The task is to find the share of Si replaced by Ge at which SnSiO4 (P2) has a density of 4.14 g/cm³, within 0.03 g/cm³, using r2SCAN in VASP. Calculations are available only at the following settings: 0, 33.3, 66.7 and 100 %.

The first run, at 33.3 %, gives 3.96 g/cm³.

The result lies below the target, and one run cannot show which way to move. The run at 100 % gives 4.37 g/cm³.

Drawing a straight line through the last two results puts the target near 63 %. At 66.7 %, the nearest setting, the value is 4.15 g/cm³.

The value falls inside the tolerance around the target, 4.14 g/cm³, and the search ends.